# Target mean nearest-neighbour distance for ZnGa4CdO8 (F-43m): scan of pressure

At which pressure does the mean nearest-neighbour distance of ZnGa4CdO8 (F-43m) reach 1.968 Å within 0.003 Å? Determined by calculations with PBEsol in ABINIT. Calculations can be run at 0, 5, 10 and 20 GPa and at no other settings.

Starting at 5 GPa, the result is 1.982 Å. The value so far is too high. Since pressure usually brings the atoms closer together, the next setting is 20 GPa, which gives 1.938 Å.

The last two runs, joined by a straight line, put the target near 9.8 GPa. At 10 GPa, the closest setting available: 1.966 Å. The search is complete after three runs, as this result lies within tolerance.